Calculations with PBE+D3(BJ) in VASP are used to find the strain along [111] under uniaxial stress at which the volume per atom of BP (zinc blende) comes to 11.411 Å³, within 0.010 Å³. For this question the available settings are -1.5, -1, -0.5 and 0 %. No other values can be computed.

Starting at 0 %, the calculation gives 11.431 Å³. Here the value is too high, and stretching a crystal usually gives it more volume. This points to -1 % as the next setting, which yields 11.336 Å³.

With the target between the results at -1 % and 0 %, the next setting is -0.5 %, inside that range. The result is 11.383 Å³. Neither of the adjacent settings -0.5 % and 0 % gives a result within the tolerance, although the target of 11.411 Å³ lies between them. The nearer one is 0 %, with 11.431 Å³. If the result varied linearly between them, the target would be reached at about -0.21 %.